Out of 12 crystals of space group P4/mmm, we look for one with a density of 4.587 g/cm³, within 0.200 g/cm³, and compute the density one candidate at a time with PBEsol in the unnamed code.

The mean atomic mass is known for each crystal, and we list it below:

| candidate | mean atomic mass (u) |
|---|---|
| Ca2ZrVO6 | 31.8 |
| Ga2PN | 46.1 |
| TiMo5 | 87.9 |
| TiTaAl5W | 68.4 |
| AlCu | 45.3 |
| TiSnPb2O6 | 67.7 |
| AlRu2Mo3 | 86.2 |
| Ba2SnPbO6 | 69.7 |
| Ca2TiMoO6 | 32.0 |
| SrMg2Ag | 61.0 |
| SrCd2Ag | 105.1 |
| Ta2Al5Cu | 70.0 |

Earlier results for crystals of space group P4/mmm show that those with a higher mean atomic mass mostly have a higher density. We use that to pick which candidate to try.

1. The first candidate is AlRu2Mo3, which gives 9.853 g/cm³.
2. That is too high, so we pick a crystal with a lower mean atomic mass: Ca2TiMoO6, at 32.0 u, which gives 4.557 g/cm³.

This crystal meets 4.587 g/cm³, and we need to look no further.